# A target electron affinity among single layers

Among 9 single layers, I looked for one with an electron affinity of 3.397 eV, within 0.050 eV. I calculated the electron affinity with optB86b-vdW in VASP, one candidate at a time. I took the crystal structures as relaxed with rev-vdW-DF2 and did not relax them again.

Here are the candidates with their band gap, as found in earlier calculations:

```
candidate,band gap (eV)
WTeSe,1.18
GeS,1.60
PtSeS,1.45
ZrSe2,0.44
MoTeSe,1.16
MoTe2,1.11
BN,4.21
GeSe,1.13
GeSnSb4Te8,0.55
```

Among single layers, the earlier calculations mostly pair a larger band gap with a smaller electron affinity. I applied this rule only to single layers when choosing the next candidate.

For the first candidate, MoTeSe, I obtained 4.032 eV. The result was above the target, so the next run was GeS, with its larger band gap of 1.60 eV. It gave 3.469 eV. Too high. I picked BN next, with a larger band gap of 4.21 eV, and obtained 1.732 eV. After three runs, I stopped the search without a match. Judging from the results so far and the rule that guided the search, the wanted crystal should have a band gap between 1.60 eV and 4.21 eV, but none of the untried candidates lies in that range. The closest result was that of GeS, at 3.469 eV.